# Targeting a specified mean nearest-neighbour distance in Nb2CN (Imm2) through control of biaxial strain in the (010) plane

Calculations with PET-MAD-S 1.6, performed in UPET 0.3.1, are used to determine the biaxial strain in the (010) plane at which the mean nearest-neighbour distance of Nb2CN (Imm2) equals 2.2606 Å to within 0.0020 Å. Calculations are available only at the following settings: -1.5, 0, +1.5 and +3 %.

The first run, at 0 %, gives 2.2341 Å. The result up to this point is too low. Given that stretching a crystal usually moves its atoms apart, the setting +1.5 % is examined next. It gives 2.2472 Å. A linear estimate from the two latest runs gives approximately +3.0 %. The nearest available setting is +3 %, where the result is 2.2603 Å. The target of 2.2606 Å is thereby met within the tolerance, and the search stops here.